The aim is to identify which of 10 crystals that contain carbon has a static permittivity of 10.33, within 0.50. The static permittivity is calculated for one candidate at a time with r2SCAN in the unnamed plane-wave code. The band gap of each candidate is known from earlier calculations and is listed below.

| candidate | band gap (eV) |
|---|---|
| SrC2 (C2/m) | 2.78 |
| Si7SnC8 (Pm) | 1.84 |
| ZrSn3C4 (P-43m) | 2.09 |
| KCaCO3F (P-6m2) | 4.97 |
| Al4SeC2S (I-4) | 1.87 |
| YScCO (P6_3mc) | 1.61 |
| CaZnC2O6 (R-3) | 4.80 |
| SiC2N4 (Pn-3m) | 4.82 |
| ThCN (C2/m) | 1.65 |
| Si7PbC8 (Pm) | 1.22 |

Among crystals that contain carbon, a larger band gap has mostly been found together with a lower static permittivity in earlier results, and the search is guided accordingly.

Starting with YScCO, a value of 21.04 was obtained.

As the last result is too high, CaZnC2O6, with a larger band gap (4.80 eV), was calculated next and gave 9.30.

As the last result is too low, SrC2, with a smaller band gap (2.78 eV), was calculated next and gave 8.46.

The result for SrC2 moved away from the target, contrary to the rule of thumb, so the band gap is evidently not the only factor. The search continues. To bring the value up, the next pick had a smaller band gap. It was Al4SeC2S, whose band gap was 1.87 eV, and the result was 10.33.

The target of 10.33 is thereby met within the tolerance, and this crystal is identified as the one sought.